Among 11 films that contain antimony, which one reaches an ionisation energy of 4.291 eV within 0.030 eV? PBE+D3(BJ) calculations in CP2K test one candidate at a time. The crystal structures were relaxed with PBEsol beforehand.

The band gap of each candidate is known from earlier calculations and is listed below.

| candidate | crystal structure | film | band gap (eV) |
|---|---|---|---|
| Al4SbAsP2(11-20) | R3m | 4.0 Å | 1.947 |
| CaCd2Sb2(10-11) | P-3m1 | 14.2 Å | 0.432 |
| Ga4InSbAs4(11-20) | R3m | 8.3 Å | 0.913 |
| Al2Ga2InSb5(11-20) | R3m | 4.4 Å | 1.195 |
| In5SbAs3P(11-20) | R3m | 8.7 Å | 0.899 |
| KSbO2(001) | C2/c | 11.5 Å | 1.847 |
| NaSbTeSe(11-20) | R3m | 10.6 Å | 0.804 |
| Ga3Sb2As(100) | I-4m2 | 4.2 Å | 0.760 |
| In5Sb2As3(11-20) | R3m | 4.4 Å | 1.343 |
| Al2Ga2SbAs3(11-20) | R3m | 10.2 Å | 0.522 |
| In2SbP(11-20) | R3m | 4.4 Å | 1.490 |

Among films that contain antimony, a larger band gap has mostly gone with a higher ionisation energy in earlier results, and the search uses this as a guide. The first candidate is Al2Ga2InSb5(11-20), with an ionisation energy of 4.933 eV. The result is too high. A crystal with a smaller band gap follows, CaCd2Sb2(10-11) at 0.432 eV, and gives 4.303 eV. This crystal meets the target of 4.291 eV within the tolerance and is the one that was looked for.